Aim: find which of 16 films with (11-20) faces has an ionisation energy of 4.19 eV, within 0.09 eV. The ionisation energy is calculated with PBEsol in CP2K 2026.2, one candidate at a time. Before these calculations, the structures had been relaxed with PBE. Known values of band gap from earlier calculations are given in the table for each candidate.

```
candidate	crystal structure	film	band gap (eV)
TaGaC2(11-20)	R3m	3.4 Å	0.8
La2AgIrSb2(11-20)	R3m	9.5 Å	0.2
AlIn4P5(11-20)	R3m	6.2 Å	0.7
In3SbAsN(11-20)	P3m1	8.3 Å	0.3
SrIn2As2(11-20)	P6_3/mmc	8.6 Å	0.2
ScAlGaN3(11-20)	P3m1	4.6 Å	0.4
LiCuHBr(11-20)	R3m	3.8 Å	2.9
MgZnSe2(11-20)	P3m1	6.2 Å	2.4
AlAgO2(11-20)	R-3m	4.4 Å	1.4
Si2Ge3Sn(11-20)	P3m1	4.1 Å, H-capped	1.9
YAlO3(11-20)	R-3c	8.0 Å	3.8
HgCdTe2(11-20)	R3m	4.7 Å	1.6
InBP2(11-20)	P3m1	3.7 Å	0.9
MgPbSeS(11-20)	R3m	6.1 Å	0.7
CdHgTeS(11-20)	P3m1	4.5 Å	1.9
Ge3Sn(11-20)	R3m	6.4 Å, H-capped	0.9
```

Earlier data on films with (11-20) faces: band gap and ionisation energy mostly rise together. So a larger band gap points to a higher ionisation energy. This guides the selection.

The search starts with AlAgO2(11-20). Result: 5.47 eV. Above the target. Next candidate: La2AgIrSb2(11-20), with a smaller band gap of 0.2 eV. Result: 3.68 eV. A straight line through the last two results puts the target at a band gap of about 0.5 eV. Of the candidates left, ScAlGaN3(11-20) comes nearest with 0.4 eV, and it gives 4.16 eV. It matches 4.19 eV within the tolerance. The search ends with this crystal.